The question was which of these 8 crystals of space group F-43m reaches a minimum direct gap of 2.753 eV, give or take 0.200 eV. I worked through them one by one with PBEsol+U in VASP 6.6.1.

Here is the volume per atom for each candidate, taken from earlier calculations:

```
candidate,volume per atom (Å³)
MgZnIr4O8,11.38
TiSiO4,21.19
MgZnRh4O8,10.85
MgZnCo4O8,9.15
SiCO4,13.37
SiGeO4,19.28
BaSrZrTiO6,13.36
CaSO4,25.21
```

Among crystals of space group F-43m, a larger volume per atom has mostly gone with a larger minimum direct gap in earlier results. I let that steer which candidate to try.

For MgZnIr4O8, my first calculation, I got 0.814 eV. That was too low. I tried SiGeO4 next, with a volume per atom of 19.28 Å³, which is larger, and found 3.977 eV. The result exceeded the target, and a candidate with a smaller volume per atom was chosen, SiCO4 at 13.37 Å³. This gave 5.856 eV. With SiCO4 I ended up further from the target, which the rule of thumb didn't predict. Other factors besides volume per atom must matter. I kept going. Since the value is too high, we picked BaSrZrTiO6, which has a smaller volume per atom of 13.36 Å³. The result is 2.718 eV. So this is the crystal I was looking for, and I stopped after four runs.